We run Quantum ESPRESSO with optB88-vdW at several values of the share of P replaced by As until the density of states near the Fermi level of MoP2 (C2/m) lies within 0.006 states/eV per atom of 0.391 states/eV per atom. The crystal structures stem from an earlier relaxation with PBEsol. Runs are possible only at 0, 25, 50, 75 and 100 %, and the search therefore stays within this set.

We begin with a run at 0 %. It gives 0.276 states/eV per atom.

The value from the first run is too low. That run used an extreme setting, so the search moves to the one side left open and tries 25 %. The result is 0.327 states/eV per atom.

A straight line through the last two runs reaches the target at about 56 %. The nearest available setting is 50 %, and it gives 0.329 states/eV per atom.

The direction is right and the step too small. We run next at 75 %, which yields 0.348 states/eV per atom.

Since the last step helps but does not reach the target, we move on to 100 % and find 0.392 states/eV per atom.

The value falls within the tolerance. We stop the search.

An interpolation between the runs gives 0.391 states/eV per atom at roughly 99.4 %.